## Locating a wanted band gap among crystals with the zinc-blende structure

The search covers 9 crystals with the zinc-blende structure and seeks a band gap of 1.44 eV, within 0.06 eV, using PBE+rVV10L in VASP for one candidate after another. Below, the table shows the mean atomic mass of each candidate, available beforehand.

| candidate | mean atomic mass (u) |
|---|---|
| AlP | 29 |
| NbN | 53 |
| GaSb | 96 |
| BP | 21 |
| MoN | 55 |
| SiC | 20 |
| GaP | 50 |
| TaC | 96 |
| AlAs | 51 |

For crystals with the zinc-blende structure, earlier results link a higher mean atomic mass to a smaller band gap in most cases. The choice of the next candidate follows this trend.

1. The first result, for GaP, is 1.56 eV.
2. Too high. A candidate with a higher mean atomic mass follows, namely NbN at 53 u, and yields 0.00 eV.
3. Since the value lies below the target, the search picks AlAs, whose mean atomic mass of 51 u is lower. It gives 1.42 eV.

This crystal meets the target of 1.44 eV, so no further candidate follows.